Tuning the density of ZrHf3Se3S5 (Cm) through the biaxial strain in the (100) plane

To find out at which biaxial strain in the (100) plane the density of ZrHf3Se3S5 (Cm) equals 6.28 g/cm³ to within 0.01 g/cm³, a series of PET-OMat-S+D3(BJ) calculations was run in UPET. Only the settings -1, -0.5, 0, +0.5 and +1 % were available for the runs.

The search begins at 0 %, where the result is 6.23 g/cm³.

Physics gives a clear hint here: stretching a crystal usually lowers its density. With the value too low, the next setting to try was −1 %, and it produced 6.33 g/cm³.

A linear estimate from the last two runs puts the target near −0.50 %, so I chose the nearest available setting, −0.5 %, where the result is 6.28 g/cm³.

Since this result lies within the tolerance, the search was complete after three runs.